The aim is the biaxial strain in the (001) plane that brings the mean nearest-neighbour distance of Ga3InAsP3 (Cm) to 2.3728 Å within 0.0020 Å. The calculations use PBEsol in VASP 6.6.1. Calculations are available only at -3, -2, -1 and 0 %.

The first run, at -3 %, gives 2.3523 Å.

The value so far is too low. Since stretching a crystal usually moves its atoms apart, the next run used -1 %, which gave 2.3735 Å.

This value falls within the tolerance, and no further runs are needed.

By interpolating between the runs, we estimate that exactly 2.3728 Å corresponds to about -1.07 %.